**The pressure at which TiCrN2 (R-3m) reaches a desired density**

To find where the density of TiCrN2 (R-3m) comes to 6.00 g/cm³, within 0.01 g/cm³, we vary the pressure and calculate each setting with MACE-MPA-0 in MACE 0.3.16. Each candidate setting must come from this list: 0, 1.5, 3, 4.5 and 6 GPa.

Starting at 0 GPa, we get 5.96 g/cm³.

The value so far is too low. Since pressure raises the density, the next run moves to 1.5 GPa, which gives 6.00 g/cm³. This one is within the tolerance, and the search finishes.